### Finding the biaxial strain in the (0001) plane that gives ZrSiC2 (R3m) the wanted minimum direct gap

The aim is to find the biaxial strain in the (0001) plane at which ZrSiC2 (R3m) has a minimum direct gap of 1.23 eV, to within 0.01 eV. Each run uses PBE in CP2K. The accessible settings are limited to 0, +1.5, +3 and +4.5 %.

Starting at 0 %, the calculation returns 1.00 eV. A value too low at the extreme setting leaves settings on one side only. Of these, +3 % comes next. Its result is 1.15 eV. The last two runs, joined by a straight line, meet the target near +4.6 %. Of the available settings, +4.5 % is closest. It gives 1.23 eV. This meets the tolerance. The search is complete.